Selection of point defects in crystals that contain oxygen by change in volume per atom

Which of 9 point defects in crystals that contain oxygen has a change in volume per atom of 2.13 %, within 0.20 %? The change in volume per atom is calculated for one candidate at a time with PET-OMAD-S+D3(BJ) in UPET 0.3.1.

Earlier calculations provide the distance to the site's neighbours for every candidate, as shown below.

| candidate | crystal structure | defect | mean distance to neighbours (Å) |
|---|---|---|---|
| KNaTa2O6 | P4/mmm | W-doped, cell of 30 atoms | 1.9317 |
| GeSn3O8 | Pmmm | Ga-doped, cell of 24 atoms | 1.9623 |
| Li2NbBiO6 | R3 | Pb-doped, cell of 70 atoms | 2.1831 |
| Ba2HfPbO6 | P4/mmm | Ni-doped, cell of 40 atoms | 1.9403 |
| Ba2ZrTiO6 | Fm-3m | Sc-doped, cell of 40 atoms | 2.0506 |
| Ta2O5 | C2/c | Cu-doped, cell of 42 atoms | 1.9194 |
| GaInCu2O4 | P-3m1 | Hg-doped, cell of 32 atoms | 2.2793 |
| SrTiO3 | cubic perovskite | Ni-doped, cell of 40 atoms | 1.8994 |
| LiAlO2 | P4_12_12 | 6.25% Mg | 1.9757 |

For point defects in crystals that contain oxygen, earlier results indicate that the change in volume per atom mostly rises with the distance to the site's neighbours: a larger distance to the site's neighbours usually means a larger change in volume per atom. This informs the selection.

Calculation begins with Cu-doped Ta2O5, whose change in volume per atom is -1.54 %. To raise the result, Sc-doped Ba2ZrTiO6, with a larger distance to the site's neighbours of 2.0506 Å, is calculated next: 1.65 %. Too low, so the search turns to a larger distance to the site's neighbours, choosing Pb-doped Li2NbBiO6 (2.1831 Å), which gives 2.02 %. This crystal is therefore the one sought, and the search ends.